The aim is to find the pressure at which Y2Ti2S2O5 (I4/mmm) has a lattice parameter c of 22.57 Å, to within 0.03 Å. The runs use PET-MAD-S 1.6+D3(BJ) in UPET 0.3.1. Only the settings 0, 4, 8 and 12 GPa are available, so the search is limited to these values.

At 8 GPa, the first result is 22.35 Å. The current value is too low. From physics, pressure usually shortens the lattice parameters. That points us to 0 GPa, and the run gives 22.84 Å.

A linear estimate based on the last two runs gives 4.4 GPa. Next is 4 GPa, the closest available setting, with a result of 22.57 Å. That is within the tolerance, and the search ends after three runs.